The question considered here is which biaxial strain in the (100) plane gives Ga2Ru (Fddd) an in-plane stress of 7.222 GPa, to within 0.800 GPa. It is answered with PBEsol calculations carried out in the unnamed plane-wave code. The set of settings at which calculations were possible is limited to -2, -1, +1 and +2 %.

The search begins at -1 %, where the value obtained is -3.957 GPa.
Given that the present result is too low, and given that more stretching needs more tensile stress, the appropriate next setting is +2 %. It gives 6.752 GPa.
With this result inside the tolerance, the search is complete after two runs.